Searching crystals of two elements for a target minimum direct gap

We calculate the minimum direct gap of 8 crystals of two elements one after another, with PBE in SIESTA 5.4.2, until one lands within 0.1 eV of 3.6 eV. These calculations use structures relaxed earlier with LDA. The mean atomic mass of every candidate is already known:

| candidate | mean atomic mass (u) |
|---|---|
| K3Bi (P6_3/mmc) | 81.6 |
| RuSi (P2_13) | 64.6 |
| Nb2O5 (I4/mmm) | 38.0 |
| Ga2O3 (C2/m) | 37.5 |
| SiC (zinc blende) | 20.0 |
| ZnTe (zinc blende) | 96.5 |
| Si3Ge (P3m1) | 39.2 |
| Ta2O5 (Pmm2) | 63.1 |

Earlier results for crystals of two elements show a trend: as the mean atomic mass grows, the minimum direct gap mostly falls. This trend steers the choice of the next candidate. The first candidate is K3Bi, with a minimum direct gap of 0.3 eV. The value is too low. Next comes SiC, with a lower mean atomic mass of 20.0 u, and it gives 4.6 eV. A linear estimate points to a mean atomic mass of roughly 34.3 u. The closest remaining candidate is Ga2O3, with 37.5 u. It yields 2.5 eV. After three runs, no candidate remains in the expected range. Judging by the results and the rule behind the search, the wanted crystal should have a mean atomic mass between 20.0 u and 37.5 u. No untried crystal lies there. The closest result comes from SiC, with 4.6 eV.